I looked for the pressure at which KBe2BO3F2 (R32) has a density of 3.21 g/cm³, within 0.05 g/cm³. The runs used PET-OMat-S in UPET. We can only run it at 0, 10, 15 and 20 GPa.

The starting point was 0 GPa, which gave 2.28 g/cm³.

So far the value is too low. Since pressure raises the density, the next setting should be 15 GPa. It gives 3.22 g/cm³.

This lies within the tolerance of the target. The search took two runs.